# Screening crystals of two elements for a prescribed density

Calculations with PBE in the unnamed plane-wave code are used to search 12 crystals of two elements for one with a density of 2.7 g/cm³, within 0.5 g/cm³. Only one candidate is calculated at a time. The following table gives the known mean atomic mass of every candidate.

```
candidate     structure  mean atomic mass (u)
As3I             P4/mmm                  87.9
NaHf          rock salt                 100.7
TaAl4              I4mm                  57.8
Ba2F                R3m                  97.9
AlCo          CsCl type                  43.0
BiTe                 Pm                 168.3
Fe2Si             P-3m1                  46.6
CuPt6            P6/mmm                 176.3
HfBr          rock salt                 129.2
Mg2C       antifluorite                  20.2
Sr2In            P6/mmm                  96.7
Hf2W             P6/mmm                 180.3
```

Earlier results for crystals of two elements show a tendency for a higher mean atomic mass to go with a higher density, and this tendency guides the search.

The search is begun with NaHf, for which 6.7 g/cm³ is obtained. The value lies above the target. A candidate with a lower mean atomic mass is therefore needed, and TaAl4, with 57.8 u, is calculated, giving 4.3 g/cm³. A straight line through the last two results puts the target at a mean atomic mass of about 29.2 u. Of the remaining candidates, Mg2C comes nearest (20.2 u), and it gives 2.5 g/cm³. This result is within the tolerance of the target, so the search among the crystals is complete.